The share of S replaced by Se at which MgS (rock salt) reaches a target electronic permittivity

We ask at which share of S replaced by Se the electronic permittivity of MgS (rock salt) reaches 5.9, within 0.1. We answer this with PBE calculations in VASP 6.6.1. Calculations are available only at 0, 50, 75 and 100 %.

Our first run uses 100 % and returns 6.6. A value that is too high results from the first, extreme setting. Only the settings on one side stay in play. 75 % follows and gives 6.2. Fitting a straight line to the last two points gives roughly 56 %. The nearest setting we can use is 50 %. It returns 5.9. With this result inside the tolerance, the search stops.